Among 12 crystals of space group P4/mmm, we seek one whose shear modulus equals 77.9 GPa within 3.0 GPa, evaluating the candidates one after another with SevenNet-0 in SevenNet. The table below gives the formation energy of each candidate, taken from earlier calculations.

| candidate | formation energy (eV/atom) |
|---|---|
| Ba3TaSn2O9 | -2.49 |
| ZrAl2PbO6 | -2.52 |
| Al2CuIr | -0.64 |
| ZrHfGe2 | -0.67 |
| ZrHfN2 | -1.75 |
| CaCuO2 | -1.81 |
| TaCo2Ag | 0.18 |
| NiPt | -0.11 |
| TiCdSO2 | -1.72 |
| Ba4ZrHfNb2O12 | -3.06 |
| TaAlCo2 | -0.41 |
| TiCo6Mo | -0.17 |

Previous results for crystals of space group P4/mmm suggest that their shear modulus mostly falls as the formation energy rises, being lower where the formation energy is higher. This relation guided which candidates were tried. The first candidate is Al2CuIr, whose shear modulus comes out as 20.6 GPa. With the result too low, the search moves to Ba4ZrHfNb2O12, whose formation energy of -3.06 eV/atom is lower, and obtains 75.8 GPa. That places it within the tolerance, and the search concludes after two runs.